The aim here is to find the biaxial strain in the (001) plane at which Mg3BN3 (P4/mmm) attains a band gap of 1.61 eV, to within 0.02 eV. The answer comes from calculations with TASK, run in VASP. The atomic positions and cell shapes come from a prior relaxation at the HSE06 level. Within this study, a crystal can be computed at -2, -1, 0, +1 and +2 % only.

An initial run is made at 0 %, and it gives 1.55 eV. Too low, then, though one run cannot tell which way to adjust. A second run at +1 % produces 1.47 eV. A linear estimate from the two most recent results points to roughly -0.8 %. The closest setting that can be used is -1 %, and it yields 1.62 eV. The result falls within the tolerance, which concludes the search.